### Adjusting the pressure to set the volume per atom of ZnCdH2F2 (Cmmm)

The aim was to find the pressure that brings the volume per atom of ZnCdH2F2 (Cmmm) to 10.698 Å³, within a tolerance of 0.090 Å³, on the basis of optB88-vdW calculations carried out in SIESTA 5.4.2. Runs can be carried out only at 0, 5, 10 and 15 GPa, with no intermediate settings.

Starting at 0 GPa, we obtain 12.168 Å³. It is known that pressure lowers the volume per atom. As the value reached so far is too high, the search moves to the side this points to, where 10 GPa gives 10.730 Å³. With this result inside the tolerance, the search stops, having taken two runs in total.